## Finding the share of Ge replaced by Sn that gives Si3Ge3N8 (Cc) a wanted shear modulus

Here we search for the share of Ge replaced by Sn that gives Si3Ge3N8 (Cc) a shear modulus of 102 GPa, within 3 GPa, using PBEsol in the unnamed code. The choice is limited to 0, 33.3, 66.7, 83.3 and 100 %, the only settings at which runs can be made.

A first run at 66.7 % gives 81 GPa. That is too low, and one run does not show which way to go, so we try 0 %. It gives 107 GPa. Between 0 % and 66.7 % the result crosses the target. At 33.3 %, inside that range, it is 93 GPa. No setting hits the target. The neighbours 0 % and 33.3 % give results on either side of 102 GPa, but neither is within the tolerance. The closer one is 0 %, with 107 GPa. A straight line between the two reaches 102 GPa at about 12 %.

For reference, the table gives every run in the order in which it was done.

| share replaced (%) | shear modulus (GPa) |
|---|---|
| 66.7 | 81 |
| 0 | 107 |
| 33.3 | 93 |